Search among crystals of space group R-3m for a target elastic constant C12

From 12 crystals of space group R-3m, a crystal with an elastic constant C12 of 75.51 GPa, within 6.00 GPa, is to be found. Candidates are calculated singly with PET-OMat-S in UPET 0.3.1.

For each candidate, the volume per atom from previous calculations is shown in the table below.

| candidate | volume per atom (Å³) |
|---|---|
| CrFeRh4Ge2 | 14.0 |
| InCo3PbS2 | 16.5 |
| Y2Sc2InN5 | 13.1 |
| PdPtSi4 | 15.5 |
| Cu2AgPt | 14.4 |
| Zr2W3N5 | 11.0 |
| HfVO4 | 10.1 |
| GeBi2Te2Se2 | 28.8 |
| Y5P2N3 | 17.6 |
| AlGaAg | 19.5 |
| MgZn3C4N8 | 11.1 |
| PtSn3Se2S6 | 24.6 |

Among crystals of space group R-3m, a larger volume per atom has mostly been found together with a lower elastic constant C12 in earlier calculations, and the search is guided accordingly. The first candidate is PtSn3Se2S6, with an elastic constant C12 of 21.56 GPa. The result is too low. AlGaAg, whose volume per atom is smaller at 19.5 Å³, follows and gives 53.34 GPa. From a straight line through the two latest results, a volume per atom of about 15.9 Å³ is expected. Of the remaining crystals, PdPtSi4 (15.5 Å³) is nearest, giving 148.18 GPa. A straight line through the last two points meets the target at a volume per atom of about 18.6 Å³. The nearest remaining crystal is Y5P2N3 (17.6 Å³), which gives 74.08 GPa. This matches 75.51 GPa within the tolerance, so the search is concluded with this crystal.